Here, 14 crystals of space group P4/mmm are candidates, and the task is to find one whose density is 5.790 g/cm³, within 0.200 g/cm³. Density is calculated for each in turn with PET-OMat-S in UPET. The table lists the mean atomic mass of each candidate, which is already known.

```
candidate   mean atomic mass (u)
NiPd2Sn                       98
TiTaCu2                       89
NiPdSi4                       46
MnCrTl2Cl6                    73
Ti3Co                         51
Al3NiCu2                      44
CdPbO2                        88
Al3RhRu2                      64
Ca2TiNiO6                     28
BaNa2BrN                      55
KHf2BiO6                      70
GeSnTeS                       88
CoWSi2                        75
In2CuRh                       99
```

Guiding the choice here is a trend from earlier results for crystals of space group P4/mmm, in which a higher mean atomic mass mostly comes with a higher density.

Starting with In2CuRh, the density comes out as 9.615 g/cm³. Since the result is too high, Al3RhRu2 is chosen for its lower mean atomic mass (64 u). It gives 7.891 g/cm³. Al3NiCu2 follows, as its mean atomic mass of 44 u is lower and the last result was too high. The result is 5.783 g/cm³. This is within the tolerance of the target, so this crystal is the one sought.